This search looked among 10 crystals of space group Cm for one with an effective electron mass of 0.232 mₑ, within 0.040 mₑ. Candidates were calculated one after another using optB88-vdW in CP2K. Relaxed structures were taken from prior PBE+D3(BJ) calculations.

Earlier calculations had already given the minimum direct gap for every candidate, as shown in the following table.

| candidate | minimum direct gap (eV) |
|---|---|
| GaAsP2 | 0.6 |
| In6TeSe4S | 0.7 |
| Al2InBN4 | 1.7 |
| In3Se2S | 0.4 |
| W4Te3S5 | 1.0 |
| Al2GaBN4 | 3.1 |
| ScAl2BN4 | 2.1 |
| Bi2Sb2Te4SeS | 0.3 |
| Al2BAsN4 | 1.9 |
| ZrHf3N4Cl4 | 2.5 |

Among crystals of space group Cm, a larger minimum direct gap mostly went with a larger effective electron mass in earlier results, and the search made use of this.

The search started from Bi2Sb2Te4SeS, which gave 0.181 mₑ.

To raise the value, a larger minimum direct gap was needed. GaAsP2, with a minimum direct gap of 0.6 eV, came next and gave 0.250 mₑ.

With this, the crystal matching 0.232 mₑ had been found, after two runs.